## Search for a target mean nearest-neighbour distance among crystals of space group P4/mmm

Using PBEsol in VASP, the mean nearest-neighbour distance of 10 crystals of space group P4/mmm is calculated one candidate at a time until one lies within 0.0200 Å of 1.7547 Å. For all candidates, the mean atomic mass is known in advance:

| candidate | mean atomic mass (u) |
|---|---|
| MnFeNi6 | 58 |
| Ti2FeRe | 84 |
| CoSi2 | 38 |
| AlInP2 | 51 |
| Na5LiSb2 | 46 |
| MnNi6Pt5 | 115 |
| Al4CuRh | 46 |
| Mn3BN3 | 31 |
| LiCu | 35 |
| Ag4BrCl3 | 77 |

Earlier results for crystals of space group P4/mmm show that those with a higher mean atomic mass mostly have a larger mean nearest-neighbour distance. This trend guides the choice of candidates. For the first candidate, MnNi6Pt5, the mean nearest-neighbour distance comes out as 2.5726 Å. The result exceeds the target. The next candidate therefore has a lower mean atomic mass: MnFeNi6 (58 u), which gives 2.4607 Å. This lies above the target. With its lower mean atomic mass of 31 u, Mn3BN3 is calculated next and gives 1.7609 Å. At 1.7609 Å, the result for Mn3BN3 satisfies the target of 1.7547 Å. In total, three runs were made.